I looked for one of 12 crystals that contain manganese with an elastic constant C11 of 203 GPa within 10 GPa, calculating the candidates one by one with r2SCAN in VASP. Here are the formation energies of the candidates, as known from previous calculations:

| candidate | structure | formation energy (eV/atom) |
|---|---|---|
| HfMnIrGe | F-43m | -0.43 |
| MnSi | CsCl type | -0.12 |
| ZrMnIrGe | F-43m | -0.38 |
| Mn3Sn | Cu3Au type | 0.00 |
| MnAg3 | Cu3Au type | 0.06 |
| Mn3Si | Cu3Au type | -0.15 |
| MnGa2 | P4/mmm | -0.16 |
| MnAl2 | P4/mmm | -0.16 |
| MnIn2 | P4/mmm | -0.04 |
| MnCo2Ge | Heusler | -0.31 |
| MnPt | P4/mmm | -0.74 |
| MnNi | CsCl type | -0.31 |

Within crystals that contain manganese, earlier results point to a lower elastic constant C11 for those with a higher formation energy in most cases, so I used that as a guide. The first candidate was Mn3Si, with an elastic constant C11 of 141 GPa. The value falls short, which calls for a lower formation energy. MnCo2Ge, with -0.31 eV/atom, gave 307 GPa. Too high, so I moved to a crystal with a higher formation energy, namely MnGa2 (-0.16 eV/atom), which gave 203 GPa. So this is the crystal in question, and the search ended after three runs.